### Target volume per atom for K3TaO8 (I-42m): a scan over biaxial strain in the (001) plane

This search looks for the biaxial strain in the (001) plane that brings the volume per atom of K3TaO8 (I-42m) to 15.114 Å³. A deviation of up to 0.030 Å³ is accepted. All runs use PET-OMAD-S in UPET. The set of possible settings was limited to -1.6, -0.8, 0, +0.8 and +1.6 %.

The starting point is 0 %. It gives 14.971 Å³. The value obtained so far is too low. Since stretching a crystal usually gives it more volume, the search moves to +1.6 %. This run gives 15.304 Å³. By a linear estimate, the target lies at roughly +0.69 %. The run is made at +0.8 %, the nearest available setting. It returns 15.135 Å³. The result falls within the tolerance. In total, the search took three runs.